**Finding the pressure that gives Ge2TeSe (P4/mmm) the wanted change in volume per atom**

Using VASP with AM05, I searched for the pressure at which the change in volume per atom of Ge2TeSe (P4/mmm) comes to −1.7 %, within 0.1 %. The runs are limited to the following settings: 0.5, 1, 1.5 and 2 GPa.

Starting point 2 GPa, result −3.2 %. First run: an extreme setting, and the value is too low. There is nothing further out in that direction, so the search moves the other way. 1 GPa gives −1.6 %.

This one is inside the tolerance, and the search ends with two runs. If one wanted exactly −1.7 %, interpolation points to about 1.062 GPa.